**Crystals that contain cobalt selected by their Debye temperature**

Using SevenNet-l3i5 in SevenNet 0.13.0, we calculate the Debye temperature of 13 crystals that contain cobalt one at a time until one reaches 242.4 K, within 6.0 K. Each candidate's volume per atom is known from earlier calculations. These values are shown below.

| candidate | volume per atom (Å³) |
|---|---|
| Sc2CoMoO6 (C2/m) | 12.4 |
| TiCoIrSi2 (Cmme) | 14.0 |
| CoPt2Si6 (P-3m1) | 14.8 |
| TiIn2Co5N2 (I4/mmm) | 11.9 |
| Co2NiMoSi8 (R3m) | 13.5 |
| TiCoSi4 (Amm2) | 13.3 |
| TaCo6W (P-6m2) | 11.8 |
| Fe2Co5NiPt8 (I-42m) | 13.3 |
| CoRu5Sn6 (C2/m) | 19.4 |
| Co2IrSi6 (P-3m1) | 13.6 |
| Al4CoNiPt2 (Pm) | 13.5 |
| MnFe6Co (Amm2) | 11.4 |
| CoCu2Ag (R3m) | 13.4 |

Earlier results for crystals that contain cobalt show that those with a larger volume per atom mostly have a lower Debye temperature. This trend guides the choice among the candidates.

1. We begin with Sc2CoMoO6, for which the calculation gives 403.1 K.
2. This is too high, so a crystal with a larger volume per atom is chosen next: CoRu5Sn6, with a volume per atom of 19.4 Å³. It gives 240.9 K.

Since this result falls within the tolerance, this is the crystal that was sought, found after two runs.